# Crystal selection by formation energy among crystals that contain tin

Among 10 crystals that contain tin, a crystal with a formation energy of −3.026 eV/atom (tolerance 0.100 eV/atom) is sought. Each candidate is calculated separately with r2SCAN+D3(BJ) in the unnamed plane-wave code. Values of mean nearest-neighbour distance for all candidates are available from earlier calculations and are given in the table.

```
candidate,mean nearest-neighbour distance (Å)
Li6Si2SnF18 (P3),1.813
Hf2Sn2SeS7 (P3m1),2.568
Ti2Sn2SeS7 (P3m1),2.508
Zr2Sn2SeS7 (P3m1),2.580
Li2SnF6 (P321),1.952
ZrSnTe4 (P2/m),2.913
ZrSnO4 (I4_1/a),2.004
Sn4TeS7 (P3m1),2.602
Li6SiSn2F18 (P3),1.877
ZrSn3Se8 (P2/m),2.697
```

The choice is guided by earlier results for crystals that contain tin: in these, the formation energy is mostly higher where the mean nearest-neighbour distance is larger.

The first candidate is Ti2Sn2SeS7. Its formation energy is −1.030 eV/atom.

To lower the result, Li6Si2SnF18 is chosen, whose mean nearest-neighbour distance is smaller (1.813 Å). Its value is −3.264 eV/atom.

A straight line through the last two results puts the target at a mean nearest-neighbour distance of about 1.887 Å. Of the remaining candidates, Li6SiSn2F18 (1.877 Å) comes nearest. It gives −3.120 eV/atom.

The value lies within the tolerance around the target of −3.026 eV/atom, so this crystal is the one sought.